**Search over thickness of a film with (110) faces for the ionisation energy of InAs (zinc blende)**

The thickness of a film with (110) faces at which InAs (zinc blende) has an ionisation energy of 5.09 eV (tolerance 0.01 eV) is determined from a series of LDA calculations with GPAW 26.7.0. The calculations used structures previously relaxed with PBEsol. Calculations are available only at 4.3, 8.6, 12.9 and 17.2 Å.

At 4.3 Å, the calculation yields 5.28 eV. The value from the first run, taken at the outermost setting, was too high. This left one side of the range open, and 12.9 Å was tried next, with the result 5.04 eV.

The target lies between the results at 4.3 Å and 12.9 Å, so the next run is at 8.6 Å, between the two. It gives 5.09 eV. This meets the target within the tolerance. No further runs were made.